The target is a maximum zone-centre phonon frequency without LO shift of 248 cm⁻¹, within 20 cm⁻¹, and the candidates are 12 crystals of space group P-6m2. Calculations with PBEsol in VASP are run for one of them at a time.

From earlier calculations we already know the bulk modulus of every candidate. They are collected here.

| candidate | bulk modulus (GPa) |
|---|---|
| CsSr2AsI2 | 23 |
| TiTaCo6 | 256 |
| Mg2Cd3Ag3 | 78 |
| Zr2Mo3N5 | 313 |
| InNi3Bi | 128 |
| Al3Ni | 105 |
| TaNb2CN2 | 326 |
| MgZnO2 | 144 |
| ScCu2IN2 | 111 |
| BaPdAs | 68 |
| Ag2AuPd | 151 |
| AlWC2 | 248 |

For crystals of space group P-6m2, earlier results suggest that where the bulk modulus is higher, the maximum zone-centre phonon frequency without LO shift is mostly higher as well. That points us toward the next candidate.

1. First we calculate AlWC2 and obtain 723 cm⁻¹.
2. Too high. The next candidate, CsSr2AsI2, has a lower bulk modulus of 23 GPa and gives 167 cm⁻¹.
3. The straight line through the two most recent results meets the target at a bulk modulus near 56 GPa. So BaPdAs is next, at 68 GPa, and it gives 211 cm⁻¹.
4. Treating the last two results as lying on a straight line, we expect the target near a bulk modulus of 106 GPa. We take Al3Ni, whose bulk modulus of 105 GPa is closest, and get 354 cm⁻¹.
5. If we draw a straight line through the last two results, the target falls at a bulk modulus of roughly 78 GPa. The closest candidate left is Mg2Cd3Ag3, at 78 GPa, which yields 246 cm⁻¹.

Mg2Cd3Ag3 meets the target with 246 cm⁻¹, after five runs.